Which of 10 sheets that contain tellurium has a work function of 4.94 eV, within 0.02 eV? The work function is calculated with PBE+D3(BJ) in Quantum ESPRESSO 7.5, one candidate at a time.

Earlier calculations give the mean nearest-neighbour distance of each candidate. The table lists these values.

| candidate | form | mean nearest-neighbour distance (Å) |
|---|---|---|
| Ge2P2Te | turned 180°, P over P | 2.3826 |
| SnTe2 | single layer | 2.9531 |
| CuTe | 4 layers | 2.5972 |
| LaTe3 | single layer | 3.1721 |
| SiTe2 | single layer | 2.7097 |
| InSbTe3 | single layer | 2.9741 |
| B2TeS2 | turned 180°, S over S | 2.0457 |
| As2TeC2 | single layer | 2.0877 |
| In2Te3 | 3 layers | 2.9397 |
| In3Te4 | 2 layers | 2.9423 |

Earlier results for sheets that contain tellurium show that those with a larger mean nearest-neighbour distance mostly have a larger work function. This guides the choice of candidate. First comes Ge2P2Te. Its result is 4.84 eV. Too low. The next candidate should have a larger mean nearest-neighbour distance. CuTe, at 2.5972 Å, gives 4.42 eV. The calculation for CuTe moved away from the target. So the rule based on the mean nearest-neighbour distance does not always hold. The search proceeds. Since the result is too low, LaTe3 comes next. Its mean nearest-neighbour distance of 3.1721 Å is larger. The calculation gives 4.97 eV. This lies above the target. We therefore try InSbTe3, whose mean nearest-neighbour distance is smaller, at 2.9741 Å. Its result is 4.93 eV. The crystal matches the target within the tolerance. The search ends.